**Selection from crystals of three elements by minimum direct gap**

Which of 9 crystals of three elements has a minimum direct gap of 2.95 eV, within 0.10 eV, is examined here with HSE06 in PySCF, the minimum direct gap being calculated for one candidate at a time. The geometries used here had been obtained beforehand by relaxation with PBEsol. The mean atomic mass is already known for each candidate and is listed in the following table.

| candidate | structure | mean atomic mass (u) |
|---|---|---|
| GaInN2 | P3m1 | 53.14 |
| GaAlAs2 | Pmc2_1 | 61.64 |
| KZnP | P6_3/mmc | 45.15 |
| Cd3HgSe4 | Cm | 106.71 |
| ZrPtSi | half-Heusler | 104.80 |
| BaTiO3 | P4mm | 46.64 |
| LiAgS | half-Heusler | 48.96 |
| GaAlN2 | P3m1 | 31.18 |
| H4BrN | P-43m | 16.32 |

In earlier results for crystals of three elements, crystals with a higher mean atomic mass were mostly found to have a smaller minimum direct gap, and this was taken into account in choosing the next candidate.

1. The search is begun with GaInN2, giving 1.26 eV.
2. The result lies below the target. Accordingly, H4BrN, whose mean atomic mass of 16.32 u is lower, is calculated next and gives 5.52 eV.
3. The last two results, joined by a straight line, indicate a mean atomic mass of approximately 38.53 u. The candidate closest to this, KZnP (45.15 u), gives 1.74 eV.
4. A straight-line estimate through the latest two results gives a mean atomic mass of about 35.92 u. Of the candidates not yet calculated, GaAlN2 lies nearest, at 31.18 u, and yields 4.13 eV.

After four runs, the search was concluded without a match. A mean atomic mass between 31.18 u and 45.15 u is indicated for the sought crystal by the guiding rule and the data collected, but no untried candidate lies within that range. The nearest result was that of GaAlN2, 4.13 eV.